We search for the pressure that brings the density of Y3NbO7 (Cmmm) to 5.82 g/cm³, allowing 0.03 g/cm³, using PBE in VASP 6.6.1. Only the settings 0, 5, 10 and 20 GPa can be computed, and the search is restricted to them.

The first run, at 0 GPa, gives 5.22 g/cm³. So far the result is too low. It is known that pressure raises the density. This points to 10 GPa as the next setting, which yields 5.54 g/cm³. The straight line through the last two results meets the target at roughly 18.8 GPa. Running at the nearest setting, 20 GPa, gives 5.82 g/cm³. That meets the target of 5.82 g/cm³ within the tolerance. The search ends after three runs.